The search covers 11 nickel-doped crystals that contain tin. The goal is a change in volume per atom within 0.07 % of -1.40 %, computed with PET-OMat-S in UPET 0.3.1 for one candidate after another.

The table lists the distance to the site's neighbours of each candidate, taken from earlier calculations.

```
candidate,crystal structure,defect,mean distance to neighbours (Å)
CoCuSn4,P4/mmm,"Ni-doped, cell of 24 atoms",2.73
Ba2TiSnO6,P4mm,"Ni-doped, cell of 40 atoms",2.13
LiPt2Sn,P6_3/mmc,"Ni-doped, cell of 32 atoms",3.06
BaSrTiSnO6,I-4,"Ni-doped, cell of 40 atoms",2.04
AuSn,NiAs type,"Ni-doped, cell of 32 atoms",2.73
Fe3Sn,P6_3/mmc,"Ni-doped, cell of 24 atoms",2.68
CaLiSn,P-6m2,"Ni-doped, cell of 36 atoms",2.71
BaSnO3,cubic perovskite,"Ni-doped, cell of 35 atoms",2.11
Cu2ZnSnSe4,I-42m,"Ni-doped, cell of 32 atoms",2.36
Au2PdSn3,R-3c,"Ni-doped, cell of 24 atoms",2.74
Au5Sn,R32,"Ni-doped, cell of 24 atoms",2.88
```

Earlier results for nickel-doped crystals that contain tin show that those with a larger distance to the site's neighbours mostly have a smaller change in volume per atom. This guides the choice.

The first candidate is Ni-doped BaSnO3, with a change in volume per atom of -0.32 %. This is too high, so the next candidate has a larger distance to the site's neighbours: Ni-doped Cu2ZnSnSe4, at 2.36 Å. It gives -0.38 %. The result lies above the target. A crystal with a larger distance to the site's neighbours comes next, Ni-doped Au2PdSn3 (2.74 Å), and gives -1.42 %. The result meets the target, so this crystal ends the search.